### The density of states near the Fermi level of Hf4Tl3 (P6/mmm) as a function of share of Tl replaced by Sn

A series of PBEsol calculations in PySCF 2.15.1 was undertaken to establish the share of Tl replaced by Sn at which the density of states near the Fermi level of Hf4Tl3 (P6/mmm) lies within 0.010 states/eV per atom of 0.340 states/eV per atom. The available settings are limited to 0, 33.3, 66.7 and 100 %, and calculations at intermediate values are not possible.

The initial run was made at 66.7 % and produced 0.522 states/eV per atom. This value is too high, and a single run does not show in which direction to proceed. A second run was therefore made at 33.3 %, giving 0.419 states/eV per atom.

On a straight-line estimate through the last two results, the target lies at about 8 %. The next run was therefore made at 0 %, the nearest possible setting, and gave 0.344 states/eV per atom. The result is within the tolerance, so no further runs are required.